Our goal is a formation energy of -0.48 eV/atom, within 0.02 eV/atom, among 8 crystals of space group C222. We run MACE-MPA-0 in MACE on one candidate at a time.

The table below lists the mean nearest-neighbour distance of each candidate, taken from earlier calculations.

| candidate | mean nearest-neighbour distance (Å) |
|---|---|
| Ta2MoSi6 | 2.56 |
| AuPdSn8 | 2.84 |
| CuPdSn8 | 2.80 |
| ZrTa2Si6 | 2.59 |
| Ga3Sb2P | 2.50 |
| Zr2HfTiO8 | 2.04 |
| AgPdSn8 | 2.84 |
| Y2FeCo3B4 | 2.18 |

Among crystals of space group C222, a larger mean nearest-neighbour distance mostly goes with a higher formation energy, according to earlier results. That helps us decide which candidate to try.

The search begins with Zr2HfTiO8. Its formation energy is -3.47 eV/atom. Since the result is too low, the next candidate should have a larger mean nearest-neighbour distance. We take AuPdSn8 (2.84 Å) and get -0.16 eV/atom. Drawing a straight line through the last two points, we expect the target near a mean nearest-neighbour distance of 2.76 Å. We pick CuPdSn8 (2.80 Å), the nearest remaining, and get -0.11 eV/atom. The result for CuPdSn8 breaks the rule of thumb, a reminder that the mean nearest-neighbour distance is not the only factor. The search continues. We are above the target. The next crystal, Ta2MoSi6, has a smaller mean nearest-neighbour distance (2.56 Å) and gives -0.48 eV/atom. This is the one we were looking for, found after four runs.